### Which of the crystals of space group P3m1 has the wanted effective electron mass

The task is to find, among 11 crystals of space group P3m1, a crystal with an effective electron mass of 0.14 mₑ, within 0.02 mₑ. We calculate the effective electron mass for one candidate after another, with rSCAN in GPAW.

The table below summarizes the minimum direct gap of each candidate, taken from earlier calculations.

```
candidate  minimum direct gap (eV)
Ga5InAs6                      0.44
B3Sb2As                       1.24
MgZn2Te3                      1.86
YAlP2                         1.93
In3AsP2                       0.59
Zn3Te2Se                      1.10
ScAl2GaN4                     3.51
ZnHgS2                        0.87
Al2CS                         2.75
AlGa3P4                       1.89
InBSbP                        0.71
```

The choice is guided by what earlier results show for crystals of space group P3m1. Within this group, a larger minimum direct gap mostly comes with a larger effective electron mass.

The first candidate is Al2CS, and its effective electron mass comes out as 0.39 mₑ. Since the value is too high, the next candidate should have a smaller minimum direct gap. We take MgZn2Te3, with 1.86 eV, which gives 0.13 mₑ. This is close enough to the target, so we have found the crystal in question.